The question is which biaxial strain in the (001) plane gives Co11Ru (Pmm2) a density of 9.384 g/cm³, within 0.020 g/cm³. It was answered by calculations with MACE-MPA-0 in MACE. Calculations are available only at the following settings: -3, -2, -1 and 0 %.

Starting from -2 %, the first result is 9.510 g/cm³. The value so far is too high. Since stretching a crystal usually lowers its density, the next setting to try is -1 %, which gives 9.396 g/cm³. That meets the target within the tolerance, which ends the search after two runs.